Calculations with PBE in Quantum ESPRESSO are made for one candidate at a time to find which of 14 films with (11-20) faces has a surface energy of 1.44 J/m² to within 0.10 J/m².

Starting point: mean nearest-neighbour distance per candidate, from earlier calculations.

| candidate | crystal structure | film | mean nearest-neighbour distance (Å) |
|---|---|---|---|
| TaNbC(11-20) | P3m1 | 6.3 Å | 2.116 |
| CuRh(11-20) | WC type | 4.0 Å | 2.485 |
| YSc2AlN4(11-20) | R3m | 6.4 Å | 2.017 |
| CoNiSi4(11-20) | R-3m | 7.6 Å | 2.321 |
| SrCaTeS(11-20) | R3m | 8.8 Å | 2.860 |
| GaIn2SbP2(11-20) | P3m1 | 4.3 Å | 2.484 |
| Al2SbAs(11-20) | P3m1 | 8.4 Å | 2.510 |
| Al4C3(11-20) | R-3m | 8.4 Å | 1.967 |
| NaNbO2(11-20) | P6_3/mmc | 6.0 Å | 2.088 |
| PtRh(11-20) | R-3m | 6.9 Å | 2.644 |
| ZnHg4Se5(11-20) | R3m | 6.5 Å | 2.587 |
| WN2(11-20) | P6_3/mmc | 8.8 Å | 1.595 |
| Nb3VC2N2(11-20) | P-6m2 | 7.3 Å | 2.038 |
| Cd4Te3Se(11-20) | R3m | 11.5 Å | 2.762 |

In earlier results for films with (11-20) faces, mean nearest-neighbour distances and surface energies mostly moved in opposite directions: a larger mean nearest-neighbour distance, a lower surface energy. This trend guides the selection here. Run 1: SrCaTeS(11-20), 0.60 J/m². Too low. Moving to a smaller mean nearest-neighbour distance, ZnHg4Se5(11-20) (2.587 Å) is calculated and yields 0.16 J/m². The result for ZnHg4Se5(11-20) moved away from the target, against the rule of thumb. Mean nearest-neighbour distance is therefore not the only factor. The search continues. Since the result is below target, NaNbO2(11-20) is chosen for its smaller mean nearest-neighbour distance of 2.088 Å. It gives 1.69 J/m². A straight line through the last two results puts the target at a mean nearest-neighbour distance of about 2.170 Å. Of the remaining candidates, TaNbC(11-20) (2.116 Å) is nearest. It gives 3.32 J/m². TaNbC(11-20) deviates from the expected trend: its value moved away from the target. Mean nearest-neighbour distance alone does not determine the outcome. Continuing. Since the result is above target, Al2SbAs(11-20) is chosen for its larger mean nearest-neighbour distance of 2.510 Å. It gives 0.47 J/m². Fitting a straight line to the last two results gives a mean nearest-neighbour distance near 2.376 Å. CoNiSi4(11-20), with 2.321 Å, is closest among those left and returns 1.47 J/m². This crystal meets the target, and no further candidates need to be checked.